The aim of this part of the work was to locate the biaxial strain in the (010) plane for which the density of La5SbN4 (C2/m) equals 6.428 g/cm³ within a tolerance of 0.008 g/cm³. The calculations were carried out with PET-OMat-S in UPET. Since runs are possible only at -1.5, -1, -0.5 and 0 %, the answer is restricted to these values.

The search started from 0 %, which gives a value of 6.363 g/cm³. It is known that stretching a crystal usually lowers its density. As the current result was too low, this pointed to -0.5 % as the next setting, and the run there gave 6.403 g/cm³. Drawing a straight line through the last two points suggests that the target is reached at roughly -0.81 %. At the nearest available setting, -1 %, the calculation yields 6.442 g/cm³. No available setting reached the target of 6.428 g/cm³ within the tolerance. Although it lies between the results for the adjacent settings -1 % and -0.5 %, both miss it, with -1 % coming closest at 6.442 g/cm³. A straight line between the two results would reach the target at about -0.82 %.

All calculations referred to in the preceding paragraphs are gathered in the table below, listed chronologically.

```
strain (%)  density (g/cm³)
0                     6.363
-0.5                  6.403
-1                    6.442
```